Finding the biaxial strain in the (001) plane for a set volume per atom in HfN (rock salt)

The search varies the biaxial strain in the (001) plane until the volume per atom of HfN (rock salt) matches 11.99 Å³ within 0.03 Å³, using PBE in VASP. Runs are possible at 0, +0.75, +1.5 and +2.25 % only.

The search begins at 0 %, which yields 11.65 Å³.

The value so far is too low. Since stretching a crystal usually gives it more volume, the search moves to +0.75 %, which gives 11.80 Å³.

By a linear estimate from the last two runs, the target lies at about +1.70 %. At the nearest setting, +1.5 %, the result is 11.94 Å³.

The last step moved the right way but not far enough, so the next run goes further, to +2.25 %. It gives 12.09 Å³.

The search ends without a match. The results for +1.5 % and +2.25 %, two adjacent settings, enclose 11.99 Å³ but both miss the tolerance. Of the two, +1.5 % comes closest with 11.94 Å³. Interpolating linearly between them gives an estimate of about +1.75 %.